Question: at what strain along [100] under uniaxial stress does the volume per atom of SiO2 (rutile) reach 8.086 Å³, within 0.006 Å³? I answered this with PBE calculations in Quantum ESPRESSO 7.5. There are no runs outside -1.6, -0.8, 0, +0.8 and +1.6 %, so intermediate settings cannot be checked.

A first run at 0 % yields 8.056 Å³. The last value is too low, and stretching a crystal usually gives it more volume. The next setting is therefore +0.8 %, with a result of 8.087 Å³. This meets the target within the tolerance. Total: two runs. For exactly 8.086 Å³, interpolation between the runs gives about +0.774 %.